This part concerns ZrV2 (cubic Laves). Using r2SCAN+rVV10 calculations in VASP, I search for the biaxial strain in the (001) plane at which its density of states near the Fermi level is 2.00 states/eV per atom, give or take 0.01 states/eV per atom. I can only run calculations at the following settings: -3.6, -2.4, -1.2 and 0 %.

I started at 0 %, which gives 2.02 states/eV per atom. Since the first value, taken at one end of the available settings, was too high, the remaining candidates all lie on a single side. Next comes -1.2 %, and it gives 1.99 states/eV per atom. With that, the target of 2.00 states/eV per atom is met within the tolerance, after two runs in total. An interpolation between the runs places the setting for exactly 2.00 states/eV per atom near -0.80 %.